The volume per atom of AlGaAu (half-Heusler) was to be brought to 18.70 Å³, within 0.03 Å³, by choosing the biaxial strain in the (001) plane. Each run used PBEsol in VASP 6.6.1. Runs were possible only at 0, +1.5, +3 and +4.5 %.

The first run, at +1.5 %, gave 18.33 Å³. The value so far was too low. Since stretching a crystal usually gives it more volume, the next run used +4.5 %, which gave 18.71 Å³. That met the target of 18.70 Å³ within the tolerance, which closed the search. By interpolation, the exact target of 18.70 Å³ lay at about +4.42 %.